Among 10 crystals of three elements, one with a maximum lasting d-shell moment of 0.08 μB, within 0.02 μB, was sought. Candidates were calculated one after another with PBEsol+DMFT, using w2dynamics. All crystals were taken in structures that had already been relaxed with r2SCAN. The DMFT results are for the paramagnetic state at 600 K. The following table lists the maximum instantaneous d-shell moment of every candidate, as obtained in earlier calculations.

<table>
<tr><th>candidate</th><th>structure</th><th>max. instantaneous moment of a d shell (μB)</th></tr>
<tr><td>TiNbAl4</td><td>Amm2</td><td>1.72</td></tr>
<tr><td>SrNiBr6</td><td>R-3m</td><td>1.06</td></tr>
<tr><td>ScVN2</td><td>R-3m</td><td>1.79</td></tr>
<tr><td>TaNbAs2</td><td>Imm2</td><td>1.73</td></tr>
<tr><td>TiNbAl6</td><td>P4/mmm</td><td>1.72</td></tr>
<tr><td>RhIrMo6</td><td>Pm-3</td><td>1.77</td></tr>
<tr><td>CaCrO2</td><td>P4/mmm</td><td>3.84</td></tr>
<tr><td>CoIr2Sn3</td><td>Cmmm</td><td>1.40</td></tr>
<tr><td>TiPtSi</td><td>half-Heusler</td><td>1.57</td></tr>
<tr><td>AlCoGe</td><td>half-Heusler</td><td>1.31</td></tr>
</table>

For crystals of three elements, earlier results indicated that the maximum lasting d-shell moment was mostly larger where the maximum instantaneous d-shell moment was larger. This rule guided the search.

For the first candidate, RhIrMo6, the result was 0.15 μB. To bring the value down, TiNbAl4 was calculated next, its maximum instantaneous d-shell moment being 1.72 μB and thus smaller. The result was 0.10 μB. The crystal therefore met the requirement, and the search stopped here.